Which biaxial strain in the (001) plane gives Ba2ZrSnO6 (P4/mmm) the wanted strain normal to the plane

For Ba2ZrSnO6 (P4/mmm), we vary the biaxial strain in the (001) plane and calculate the strain normal to the plane with LDA in SIESTA until it meets 0.69 %, within 0.10 %. We can run calculations only at -2.4, -1.2, +1.2 and +2.4 %.

A first run at +2.4 % returns −1.13 %. The value so far is too low. Since a crystal that is stretched in a plane usually gets thinner across it, the search moves to −1.2 %, which gives 0.63 %. That is within the tolerance, which ends the search after two runs.